**Selecting a crystal from crystals that contain antimony by its density**

Which of 12 crystals that contain antimony has a density of 3.53 g/cm³, within 0.10 g/cm³? We calculate the density one candidate at a time with PBE in Quantum ESPRESSO 7.5. Each candidate's mean atomic mass, already known, appears in the table below.

```
candidate       structure  mean atomic mass (u)
Al5SbAs3P            Imm2                 51.24
In2SbP              P-4m2                 95.59
Mn2PbSb             P-6m2                109.71
In5Sb4P               R3m                109.21
CrSb            NiAs type                 86.88
ScVSbP             P6_3mc                 62.16
GaInSb2             F-43m                107.02
MgSnSb2               R3m                 96.63
Al4Sb3P             P-43m                 63.02
Al2Ga4Sb3P3         P-4m2                 65.92
Mg2Sb        antifluorite                 56.79
AlGaSbN                Pc                 58.12
```

For crystals that contain antimony, earlier results indicate that the density is mostly higher where the mean atomic mass is higher, and the search made use of this.

The search starts with In2SbP, for which the density is 5.07 g/cm³. Since the result lies above the target, we turn to a crystal with a lower mean atomic mass, namely Al2Ga4Sb3P3 (65.92 u), which yields 4.36 g/cm³. The result is above the target, so Al5SbAs3P, with a lower mean atomic mass of 51.24 u, is calculated next and gives 3.52 g/cm³. This is the crystal that was sought, and the search ends here.